Setting the lattice parameter c of ZrTiSi2 (Pmm2) by adjusting the pressure

At what pressure does ZrTiSi2 (Pmm2) reach a lattice parameter c of 8.5591 Å, to within 0.0200 Å? Calculations with PBEsol in VASP answer this. We can run calculations at 0, 3, 6 and 9 GPa and at no other settings.

The first run, at 3 GPa, gives 8.6770 Å. So far the result is too high, and we know that pressure usually shortens the lattice parameters. That points to 9 GPa as the next setting. It gives 8.4520 Å. Drawing a straight line through the last two results puts the target at roughly 6.1 GPa. We therefore run at 6 GPa, the closest setting available, and get 8.5628 Å. With 8.5628 Å at 6 GPa, the target of 8.5591 Å is met, after three runs in total.

The runs mentioned on this page are tabulated below in the sequence they were done.

```
pressure (GPa)   c (Å)
3               8.6770
9               8.4520
6               8.5628
```